## Determination of the biaxial strain in its plane at which VS2 (single layer) attains a specified film height

For VS2 (single layer), the biaxial strain in its plane is to be found at which the film height equals 3.00 Å within 0.01 Å. Runs are made with PBEsol in GPAW. Runs are limited to the following settings: -2.4, -1.2, 0, +1.2 and +2.4 %.

At 0 %, a value of 2.95 Å is obtained. Too low a value is obtained, and with one run alone the direction cannot be judged. A second run at -1.2 % gives 2.98 Å.

A linear estimate from the last two results places the target near -2.0 %. The closest setting available is -2.4 %, which yields 3.01 Å. The tolerance is met, and no further runs are needed. In all, three runs were made.